**Target minimum direct gap within a group of crystals that contain magnesium**

Target: a minimum direct gap of 3.7 eV, within 0.1 eV. Candidates: 11 crystals that contain magnesium. Each is calculated in turn with RPBE in SIESTA 5.4.2. Structures were relaxed with PBE before these calculations.

The mean atomic mass of each candidate is already known:

```
candidate      structure  mean atomic mass (u)
Mg2Zn2HgTe5          R3m                   102
Mg5CdO6             P2/m                    27
KMgAs             P4/nmm                    46
MgTi2O5             Cmcm                    25
Mg5ZnO6             P2/m                    24
Mg2ZnCd4HgTe8       Imm2                   112
Mg2Cd2HgSe5         P3m1                    87
Mg2In2O5        P6_3/mmc                    40
MgZn6O7               Cm                    38
Mg2GeSnO6             R3                    34
Mg2ZnHgTe4           R3m                   103
```

For crystals that contain magnesium, earlier results indicate that the minimum direct gap is mostly smaller where the mean atomic mass is higher. The search uses this to decide which candidate to try.

First candidate: Mg2Cd2HgSe5, with 0.6 eV.

That is too low. So the next candidate has a lower mean atomic mass: Mg5ZnO6, with 24 u. It gives 3.7 eV.

That matches 3.7 eV. Search done after two runs.